It is to be determined which of 11 crystals of two elements reaches a basal-plane phonon-limited resistivity at 300 K of 21 μΩ cm, with a tolerance of 1 μΩ cm. The calculations are run one candidate at a time in the unnamed plane-wave code, with r2SCAN.

Values of Drude plasma energy, known for each candidate from previous calculations, are summarised in the following table.

| candidate | structure | Drude plasma energy (eV) |
|---|---|---|
| CoTe2 | CdI2 type | 4.46 |
| AlRu | WC type | 7.38 |
| TaP | NiAs type | 3.53 |
| ZrH2 | I4/mmm | 3.71 |
| Ta3Mo2 | I4/mmm | 7.06 |
| Ti2Al | P6_3/mmc | 3.22 |
| TaB2 | P6/mmm | 9.35 |
| ReO3 | ReO3 type | 5.85 |
| NiRu5 | P-6m2 | 7.18 |
| V2Al | I4/mmm | 4.13 |
| Al3Ru2 | I4/mmm | 4.42 |

For crystals of two elements, earlier results indicate that the basal-plane phonon-limited resistivity at 300 K is mostly lower when the Drude plasma energy is higher. This trend was applied when selecting candidates.

A first calculation for NiRu5 yields 10 μΩ cm. The value lies below the target, and a candidate with a lower Drude plasma energy is taken: ReO3 (5.85 eV), which gives 6 μΩ cm. For ReO3, the value moved away from the target, contrary to the rule of thumb. The Drude plasma energy is therefore not the only factor, and the search goes on. Since the value is too low, a lower Drude plasma energy is looked for. V2Al (4.13 eV) is chosen and gives 21 μΩ cm. With this, the sought crystal is found, and no further candidates were calculated.